Candidate search by band gap across crystals of space group P31m

Using GPAW with HSE06@PBE, 15 crystals of space group P31m are screened one at a time for a band gap of 4.07 eV, within 0.10 eV. Relaxation of the crystal structures had been carried out with PBEsol beforehand. Already available for all candidates is the mean atomic mass, shown below.

| candidate | mean atomic mass (u) |
|---|---|
| GeSn5C6 | 62 |
| Zn2CdO3 | 49 |
| Mg2Zn3CdO6 | 38 |
| AlGa5P6 | 47 |
| Mg3TeS2 | 44 |
| Ca6As3BrCl2 | 51 |
| K3As5O9 | 37 |
| AlGa5N6 | 38 |
| AlIn5N6 | 57 |
| Mg3Zn3Cd4Hg2S12 | 63 |
| Al5InN6 | 28 |
| Mg3ZnCd2Se3S3 | 58 |
| Al5InAs6 | 58 |
| Si3Ge2PbC6 | 42 |
| SiGe5C6 | 39 |

Earlier results for crystals of space group P31m show that those with a higher mean atomic mass mostly have a smaller band gap. This guides the choice of candidates. A first calculation for Mg2Zn3CdO6 returns 2.98 eV. The value is below target. A lower mean atomic mass should help, so Al5InN6 (mean atomic mass 28 u) was run next and gives 4.34 eV. Too high. Moving to a higher mean atomic mass, the next candidate is K3As5O9 (37 u), which gives 4.13 eV. Target of 4.07 eV met. This crystal is the one the search was after.